The question here is which strain along [1-100] under uniaxial stress gives SnSe2 (CdI2 type) a volume per atom of 24.669 Å³, within 0.020 Å³. I calculated it with revPBE+D3(BJ) in CP2K. I have -3, -1.5, 0, +1.5 and +3 % to choose from when setting up runs, and nothing in between.

Starting at 0 %, I get 24.800 Å³. The result so far is too high. Since stretching a crystal usually gives it more volume, I moved to -1.5 %, which gives 24.674 Å³. This meets the target of 24.669 Å³ within the tolerance, and I stopped after two runs.